Picking one of the crystals of three elements by its longitudinal speed of sound

Among 13 crystals of three elements, find one with a longitudinal speed of sound of 3.0 km/s (tolerance 0.2 km/s). Calculations: PBEsol in the unnamed code, one candidate per run. Previous calculations provide the mean nearest-neighbour distance for each candidate, listed below.

| candidate | mean nearest-neighbour distance (Å) |
|---|---|
| Pt6SiGe2 (P-62m) | 2.475 |
| Sc2HfN3 (P-3m1) | 2.223 |
| MoSiC2 (R3m) | 1.923 |
| ZrTi2N (Cmmm) | 2.102 |
| TaNbN2 (Amm2) | 2.186 |
| Pb2SeS (P4/nmm) | 2.956 |
| Li9Sb2As (Immm) | 2.678 |
| KLuTe2 (R-3m) | 3.127 |
| LiTaO3 (cubic perovskite) | 2.127 |
| GaIn6Sb7 (R3) | 2.760 |
| MgZnSe2 (R3m) | 2.480 |
| MgZn2O3 (P3m1) | 1.971 |
| TiIn3C3 (P6_3/mmc) | 2.251 |

Among crystals of three elements, those with a larger mean nearest-neighbour distance have mostly had a lower longitudinal speed of sound in earlier results. That guides which candidate to try. The first candidate is MgZnSe2, with a longitudinal speed of sound of 4.4 km/s. Above the target. A larger mean nearest-neighbour distance is tried with GaIn6Sb7 (2.760 Å), which gives 3.6 km/s. A straight line through the last two results puts the target at a mean nearest-neighbour distance of about 2.970 Å. Closest among those left is Pb2SeS (2.956 Å), which gives 3.5 km/s. Since the value is too high, the next candidate is KLuTe2, whose mean nearest-neighbour distance is larger (3.127 Å). Result: 3.1 km/s. KLuTe2 meets the target with 3.1 km/s, against 3.0 km/s, after four runs.